## Screening crystals that contain tungsten by mean nearest-neighbour distance

The search is among 13 crystals that contain tungsten. The target is a mean nearest-neighbour distance of 2.852 Å, within 0.040 Å. Calculations are made singly, with LAK in VASP 6.6.1.

The mean atomic mass is already known for each candidate. It is listed below.

```
candidate,structure,mean atomic mass (u)
BaSrW2O8,I-4,60.05
Ta3WSi2,C2,130.48
WPb2O5,C2/m,84.78
HfWO4,P4/mmm,71.05
NbW,Cmmm,138.37
WMo3N2,Imm2,83.28
NbWSi2Ge2,Cmmm,79.70
Na2WSnO6,R-3,44.45
ZrTiWSi6,P2,54.60
V4WMoO16,C2,33.62
WSi,Cmmm,105.96
TaNbW2,F-43m,160.38
W2SiGeO8,C2/m,49.70
```

The choice is guided by earlier results for crystals that contain tungsten. In these, a higher mean atomic mass mostly went with a larger mean nearest-neighbour distance.

1. First, WSi is calculated. The result is 2.556 Å.
2. The value is too low. The next candidate, NbW, has a higher mean atomic mass (138.37 u). For it, 2.812 Å is obtained.

With this crystal, the search is complete after two runs.